We look for the biaxial strain in the (0001) plane that brings the volume per atom of BeGeS3 (R3m) to 18.113 Å³ within 0.040 Å³, using PBE+D3(BJ) in Quantum ESPRESSO 7.5. The set of possible settings consists of -2.4, -1.6, -0.8 and 0 % and nothing in between.

The first run, at 0 %, gives 18.602 Å³.

The current result is too high. We use the fact that stretching a crystal usually gives it more volume and choose -0.8 % as the next setting. This run gives 18.365 Å³.

The linear estimate from the last two runs points to about -1.65 %. We run at -1.6 %, the closest available setting, and obtain 18.122 Å³.

That is close enough to the target 18.113 Å³, and the search ends. It takes three runs in total.